The goal is a substitution energy of −1.2 eV, within 0.1 eV, among 11 point defects in crystals that contain aluminium. We calculate candidates one by one with MACE-MPA-0 in MACE. The table below lists the change in volume per atom of each candidate from earlier calculations.

```
candidate    crystal structure                      defect  change in volume (%)
Al4Ga4As5P3                 Pm  Ge-doped, cell of 32 atoms                   1.2
Al2Ga3P5                   R3m   S-doped, cell of 30 atoms                  −0.1
TiAlCu6                   Pmm2  Ga-doped, cell of 32 atoms                   0.2
AlAgHg2S4                I-42m  Pb-doped, cell of 40 atoms                   2.2
TiAl2W3C2                 P3m1   V-doped, cell of 32 atoms                  −0.4
GaAlN2                      Cm  In-doped, cell of 36 atoms                   2.3
Al3GaIn2N6                P3m1   P-doped, cell of 36 atoms                   3.9
Al3GaO6                     R3  Ge-doped, cell of 40 atoms                   0.1
AlPt3                   P4/mbm  Au-doped, cell of 32 atoms                   0.4
Al2Ru                   I4/mmm  Mn-doped, cell of 27 atoms                  −0.4
Ti2NbAlRu4                R-3m  Pb-doped, cell of 32 atoms                   1.5
```

Earlier results for point defects in crystals that contain aluminium show that those with a larger change in volume per atom mostly have a higher substitution energy. We use this to guide the choice. We start with Pb-doped Ti2NbAlRu4, which gives 3.0 eV. This is too high, so we move to a crystal with a smaller change in volume per atom: V-doped TiAl2W3C2, with −0.4 %. It gives −1.2 eV. The search therefore ends with this crystal as the one we are looking for.